Selecting from crystals that contain niobium by Young's modulus

Sought is the one among 12 crystals that contain niobium whose Young's modulus equals 192.2 GPa within 10.0 GPa. Each candidate is calculated in turn with PET-MAD-S 1.6 using UPET 0.3.1.

From earlier calculations, the volume per atom of every candidate is already known, as listed below.

```
candidate          volume per atom (Å³)
NbAu3 (P4/mmm)                    17.79
Nb7V (I4/mmm)                     17.66
NbAlRu (Amm2)                     15.46
TaNbW2 (Pmmm)                     16.89
TaNb (CsCl type)                  18.20
Nb3AlPtMo3 (Pmm2)                 16.30
TiNb2MoN4 (P3m1)                  10.38
Ca4NbBiS8 (C2/m)                  25.30
Ti2NbVN4 (C2/m)                    9.61
NbW (CsCl type)                   17.03
NbW3Si6Ge2 (Cm)                   14.03
Ti2NbMoN4 (P2/m)                   9.91
```

Guiding the choice is a trend seen in earlier results for crystals that contain niobium: a larger volume per atom mostly goes with a lower Young's modulus. The search begins with Nb7V, which gives 40.2 GPa. For NbW3Si6Ge2, chosen for its smaller volume per atom of 14.03 Å³ after a result that was too low, the calculation gives 368.7 GPa. According to a straight line through the last two results, the target corresponds to a volume per atom near 15.98 Å³. Nb3AlPtMo3, whose volume per atom of 16.30 Å³ is closest among those left, yields 250.7 GPa. For NbW, chosen for its larger volume per atom of 17.03 Å³ after a result that was too high, the calculation gives 154.2 GPa. Since the result is too low, the next candidate has a smaller volume per atom. TaNbW2, with 16.89 Å³, gives 191.2 GPa. Since the result falls within the tolerance of the target, this crystal is the answer and the search ends.